Searching crystals that contain phosphorus for a target shear modulus

We want a crystal with a shear modulus of 75.1 GPa, give or take 3.0 GPa, from a set of 12 crystals that contain phosphorus. Each candidate gets its own PET-OMat-S calculation in UPET. For reference, the table below gives the formation energy of the candidates, taken from earlier calculations.

```
candidate,structure,formation energy (eV/atom)
TaNbAsP,Pmn2_1,-0.7670
In7AsP6,Imm2,-0.2300
AlGaIn4As3P3,Cm,-0.2790
AlGa3Sb3P,R3m,-0.1802
Ga2InAs2P,Imm2,-0.3081
Co2Ni4P3,Amm2,-0.5130
Ga4SbAs2P,Cm,-0.2728
NbCrW2P2,P4mm,-0.2596
Ti2SnP,P6_3/mmc,-0.8189
TaAsP,C2/m,-0.5153
In3AsP2,Pmm2,-0.2273
In2SbP,R-3m,0.0223
```

We can use a trend seen before in crystals that contain phosphorus: a higher formation energy mostly comes with a lower shear modulus. It points to the next candidate.

First up is In7AsP6, with a shear modulus of 30.4 GPa. The result is too low. We move to TaAsP, whose formation energy is lower at -0.5153 eV/atom, and get 76.9 GPa. Found it after two runs. The search ends.